## In search of the right pressure: the minimum direct gap of Y2GaInO6 (P-6m2)

For Y2GaInO6 (P-6m2), I searched for the pressure that sets its minimum direct gap to 2.72 eV, within 0.01 eV, using PBE in ABINIT. I could only run the calculations at 0, 1.5, 3 and 6 GPa, so the answer has to come from those settings.

I started at 0 GPa and got 2.49 eV. Because I had started at an extreme setting and fallen short, there was only one direction left to go. I moved to 1.5 GPa and obtained 2.55 eV. By a straight line through the last two points, the target should lie around 5.8 GPa. At 6 GPa, the nearest setting, the result is 2.72 eV. This falls within the tolerance, and I stopped there.